Which of the crystals that contain molybdenum has the desired Young's modulus?

Among 14 crystals that contain molybdenum, I looked for one with a Young's modulus of 480 GPa (within 10 GPa), calculating candidates one by one with MACE-MPA-0 in MACE. The table below gives the formation energy of the candidates, taken from earlier calculations.

| candidate | structure | formation energy (eV/atom) |
|---|---|---|
| RuMoSiC | P3m1 | -0.086 |
| Nb4MoCN4 | P3m1 | -0.744 |
| RuMoSi2Ge2 | Amm2 | -0.223 |
| TiMo3 | Pm-3n | 0.034 |
| TaNbAl12Mo2 | Pmmm | -0.361 |
| TiCu2AgMo | I4mm | 0.158 |
| NbWMo3 | Fmm2 | -0.054 |
| TiMoSiC | P6_3mc | -0.535 |
| TiAl4Mo | P2/c | -0.307 |
| NbMo | I4_1/amd | -0.068 |
| TiMo2N3 | P-6m2 | -0.762 |
| Pd4Mo | I4/m | -0.091 |
| CoMo7 | Cmmm | 0.098 |
| NbMoN2 | P6_3/mmc | -0.700 |

Among crystals that contain molybdenum, a higher formation energy has generally gone together with a lower Young's modulus in earlier results. The selection here is guided accordingly.

For the first candidate, CoMo7, the Young's modulus comes out as 246 GPa. Too low, so NbMoN2 was next, as its formation energy of -0.700 eV/atom is lower. The result was 477 GPa. With this result, the crystal sought has been found, after two runs.